## A crystal with a set defect formation energy among nitrogen interstitials

The task is to find a crystal with a defect formation energy of 2.3 eV, within 0.3 eV, among 12 nitrogen interstitials. Calculations run one by one with PBEsol in the unnamed plane-wave code. Table of maximum shifts of a host atom, one per candidate, from earlier calculations:

```
candidate   crystal structure                            defect  max. shift of a host atom (Å)
SiGe5N8                   I-4  N interstitial, cell of 29 atoms                           0.57
CrMoCN                  P-6m2  N interstitial, cell of 33 atoms                           0.52
Si2Ge3SnN8                 Pm  N interstitial, cell of 29 atoms                           0.50
In3Cu8Sn                  R3m  N interstitial, cell of 37 atoms                           0.39
NbVN2                    Pmm2  N interstitial, cell of 33 atoms                           0.63
Ti7TaC4                   R3m  N interstitial, cell of 25 atoms                           0.07
Fe                        bcc  N interstitial, cell of 33 atoms                           0.33
TiNbC                    P3m1  N interstitial, cell of 28 atoms                           0.18
PdGe                     Pnma  N interstitial, cell of 33 atoms                           0.50
TaNb2N3                 P-6m2  N interstitial, cell of 25 atoms                           0.67
Ge3N4                  P6_3/m  N interstitial, cell of 43 atoms                           0.48
Mg3ZnSi4N8                 P1  N interstitial, cell of 33 atoms                           0.73
```

Guide for this search: among nitrogen interstitials, those with a larger maximum shift of a host atom mostly have a higher defect formation energy. This comes from earlier results.

Starting candidate: the N interstitial in TiNbC, with -3.9 eV.

That is too low. Next comes a crystal with a larger maximum shift of a host atom: the N interstitial in SiGe5N8, at 0.57 Å. It gives 3.8 eV.

Too high. So the next pick has a smaller maximum shift of a host atom. The N interstitial in Ge3N4, with 0.48 Å, gives 4.4 eV.

The rule of thumb fails for the N interstitial in Ge3N4. Other factors besides the maximum shift of a host atom matter. The search continues. To bring the value down, the N interstitial in Fe is next, as its maximum shift of a host atom is smaller (0.33 Å). The result is 0.1 eV.

By a straight line through the last two points, the target lies at a maximum shift of a host atom of about 0.41 Å. The next pick is the N interstitial in In3Cu8Sn (0.39 Å), which gives 2.3 eV.

This is the crystal that was looked for. The search ends here.